Which of 12 point defects in crystals that contain selenium has a change in volume per atom of 0.59 %, within 0.08 %? To find out, we run SevenNet-l3i5+D3(BJ) calculations in SevenNet, one candidate per run. From earlier calculations we already know the distance to the site's neighbours of each candidate:

| candidate | crystal structure | defect | mean distance to neighbours (Å) |
|---|---|---|---|
| GaInSe2 | P-3m1 | 25% Pb, −1.2% biaxial strain in the (0001) plane | 2.8704 |
| Sn3SeS5 | P3m1 | 5% Cl | 2.7656 |
| CsPt2Se3 | R-3m | As-doped, cell of 24 atoms | 2.4418 |
| W2Mo2Se3S5 | P3m1 | Sb-doped, cell of 36 atoms | 2.6953 |
| Ga3InTeSe3 | P3m1 | Sb-doped, cell of 32 atoms | 2.6316 |
| Sb2Se3 | Pnma | I-doped, cell of 40 atoms | 3.1244 |
| Hf2Se3S | P3m1 | Br-doped, cell of 24 atoms | 2.7797 |
| Sb4Se3SI4 | Pm | P-doped, cell of 24 atoms | 2.6061 |
| Zn2SeS | P-4m2 | Sb-doped, +3% biaxial strain in the (001) plane, cell of 32 atoms | 2.5412 |
| Ti2Sn3Se5S5 | P3m1 | 16.7% Sb | 2.7345 |
| Sn4Se5S3 | Pm | Bi-doped, cell of 24 atoms | 2.8608 |
| GaIn3Se2S2 | P3m1 | As-doped, cell of 32 atoms | 2.6395 |

Going by earlier results for point defects in crystals that contain selenium, those whose distance to the site's neighbours is larger mostly have a change in volume per atom that is larger. That steers the next pick.

The search opens with Br-doped Hf2Se3S, with a change in volume per atom of 1.41 %.

That is too high, so a crystal with a smaller distance to the site's neighbours comes next: Sb-doped Ga3InTeSe3, with a distance to the site's neighbours of 2.6316 Å. It gives 0.57 %.

So the search is over, since this crystal is the one being looked for.